## The transverse speed of sound of crystals of space group P3m1 that contain germanium and the choice of a candidate

Calculations with r2SCAN in GPAW 26.7.0 are made for one candidate after another, to find which of 8 crystals of space group P3m1 that contain germanium has a transverse speed of sound of 4.53 km/s within 0.09 km/s. For all candidates the mean atomic mass is known in advance, as listed here.

| candidate | mean atomic mass (u) |
|---|---|
| Si5Ge | 36 |
| GeSiC2 | 31 |
| SrAlGeH | 47 |
| GeSn | 96 |
| SiGe | 50 |
| SrGaGeH | 58 |
| Si3Ge | 39 |
| BaGaGeH | 70 |

Within crystals of space group P3m1 that contain germanium, earlier data show that crystals with a higher mean atomic mass mostly have a lower transverse speed of sound. This is used to direct the search.

For the first candidate, BaGaGeH, the transverse speed of sound is found to be 2.67 km/s. The value lies below the target. The next candidate has a lower mean atomic mass: Si3Ge, at 39 u, which gives 4.56 km/s. This matches the target of 4.53 km/s within the tolerance, so the search is complete.